The aim is to determine at which strain along [100] under uniaxial stress the minimum direct gap of GeSnO4 (Pmn2_1) reaches 3.67 eV, within 0.01 eV. This is addressed with calculations at the PBE0@PBE level in GPAW. All calculations used structures that had previously been relaxed with PBEsol. Calculations are available only at -2, -1, 0, +1 and +2 %.

At +2 %, the starting point, the calculation gives 3.37 eV.

A value that is too low at the very edge of the range leaves only one direction open. Accordingly, +1 % is tried next, with a result of 3.44 eV.

A linear estimate from the last two runs places the target at about -2.3 %. The run is made at -2 %, the nearest available setting, and gives 3.67 eV.

This lies within the tolerance, and no further runs are required.